At which biaxial strain in the (010) plane does the mean nearest-neighbour distance of MnFe2CoNi8 (Pmm2) come to 2.4870 Å, within 0.0010 Å? This is answered with calculations in VASP 6.6.1, using PBE. The only settings that can be computed are -0.8, 0, +0.8 and +1.6 %.

A first calculation at -0.8 % yields 2.4711 Å.

The last value was too low. It is known that stretching a crystal usually moves its atoms apart. We therefore try +0.8 %. With this setting the result is 2.4951 Å.

A straight line through the two latest runs suggests about +0.26 %. The run is made at 0 %, the closest available setting. It gives 2.4868 Å.

This value is close enough to 2.4870 Å. The search ends after three runs.

The runs described above are summarized in the next table. Their order is the order in which they were made.

| strain (%) | mean nearest-neighbour distance (Å) |
|---|---|
| -0.8 | 2.4711 |
| 0.8 | 2.4951 |
| 0 | 2.4868 |